For BaSrTi2O6 (Pmm2), the question was at which pressure its volume per atom would equal 11.99 Å³, within 0.03 Å³. It was answered with PBEsol calculations run in VASP. Only 0, 3, 6 and 9 GPa were available as settings for the runs.

At 0 GPa, the first result was 12.23 Å³. The last value was too high. The next setting, 6 GPa, was taken from the side indicated by the fact that pressure lowers the volume per atom, and the run gave 11.81 Å³. From the last two runs, a linear estimate placed the target near 3.4 GPa. The closest setting that could be used was 3 GPa, where the value was 12.00 Å³. The result matched the target of 11.99 Å³ within the tolerance, and no further runs were made.